Calculations with r2SCAN in VASP were used to find, among 13 crystals of space group P1, one whose minimum direct gap is 1.16 eV, within 0.10 eV. One candidate was calculated at a time. For each candidate the volume per atom was known beforehand from earlier calculations, as shown in the following table.

| candidate | volume per atom (Å³) |
|---|---|
| Al5Ga3N8 | 10.774 |
| Zn2Ge2SbAsP2 | 22.478 |
| Ta2SbAsO8 | 13.303 |
| PtSi3P2 | 17.116 |
| ZnAg2HgAs2S6 | 21.890 |
| MgZnCdHg3Te6 | 33.923 |
| Pt8SeS7 | 17.535 |
| Zn4Si3GeN8 | 10.554 |
| Al3In5N8 | 13.425 |
| GeSnSeS3 | 27.422 |
| Mg3Ti2ZnSi2O12 | 10.899 |
| ZnCu2SnSe3S | 22.243 |
| ZrHf2SnO8 | 11.665 |

Among crystals of space group P1, earlier results indicate that the minimum direct gap is mostly smaller where the volume per atom is larger. This served as a guide in the search.

For Pt8SeS7, the first candidate, the minimum direct gap came out as 0.44 eV.

Too low a result was obtained, and the next candidate, Al3In5N8, was picked for its smaller volume per atom of 13.425 Å³. Its result is 1.23 eV.

The target of 1.16 eV is met within the tolerance, so this crystal is the one that was sought.